Search among 14 crystals of space group F-43m for a longitudinal speed of sound of 5.246 km/s (tolerance 0.100 km/s). Each candidate run separately, LDA in SIESTA.

Mean nearest-neighbour distance for each candidate, from earlier calculations:

```
candidate,mean nearest-neighbour distance (Å)
LiYCu4,2.5765
LiMgPtSn,2.7636
BaSnSO6,1.8588
Li2AlPd,2.5890
HfMnIrGe,2.6373
LiAlPtSn,2.7386
LiCoIrSi,2.4106
Li2CuSn,2.6627
Li2CuGe,2.5256
Li2CuPb,2.7249
TiSiO4,1.6478
MgGa4CdO8,2.0003
BaSrScTaO6,2.1541
Mn2FeSb,2.5339
```

Earlier results for crystals of space group F-43m show that a larger mean nearest-neighbour distance mostly goes with a lower longitudinal speed of sound. This guides the choice of candidates here. BaSnSO6 first. Result 6.973 km/s. Above target. The next candidate, LiCoIrSi, has a larger mean nearest-neighbour distance of 2.4106 Å and returns 5.915 km/s. Estimate by straight line: mean nearest-neighbour distance ≈ 2.7595 Å. Next LiMgPtSn (2.7636 Å): 4.367 km/s. Linear estimate: mean nearest-neighbour distance about 2.5632 Å. Closest remaining candidate LiYCu4 (2.5765 Å): 4.981 km/s. From the last two results, linearly, target at mean nearest-neighbour distance ≈ 2.4957 Å. Li2CuGe comes closest with 2.5256 Å and gives 5.340 km/s. That meets the target of 5.246 km/s, so this crystal is the one looked for. Stopped after five runs.